Finding the strain along [11-20] under uniaxial stress that gives MgCdS2 (P3m1) a desired band gap

Here the question is at which strain along [11-20] under uniaxial stress the band gap of MgCdS2 (P3m1) comes to 1.79 eV (within 0.01 eV). Calculations with PBE in GPAW provide the answer. Runs are available at 0, +1.5, +3 and +4.5 % and at no other settings.

Beginning at +1.5 %, we find 1.88 eV. The result is above the target, but from one run the direction to take is unclear. A run at 0 % gives 1.92 eV. From a straight line through the last pair of results, the target should be reached near +4.9 %. The nearest setting available to us is +4.5 %, and it yields 1.79 eV. The result falls within the tolerance, so this setting is the one we keep.

We list the complete sequence of runs below, from first to last.

```json
[
  {"strain (%)": 1.5, "band gap (eV)": 1.88},
  {"strain (%)": 0, "band gap (eV)": 1.92},
  {"strain (%)": 4.5, "band gap (eV)": 1.79}
]
```